## HfS2 (CdI2 type): finding the number of layers that gives the wanted minimum direct gap

Goal for HfS2 (CdI2 type): find the number of layers that gives a minimum direct gap of 2.929 eV, to within 0.020 eV. Runs are done in GPAW at the HSE06@PBE level. Relaxation of the structures was done separately, with PBE+D3(BJ), before the runs listed here. Runs can be done only at 1, 2, 3 and 5 layers.

At 5 layers the result is 2.846 eV. With the first run at the end of the range and the result too low, the search can only go one way. 3 layers comes next and gives 2.942 eV. This meets the target of 2.929 eV. Search ends.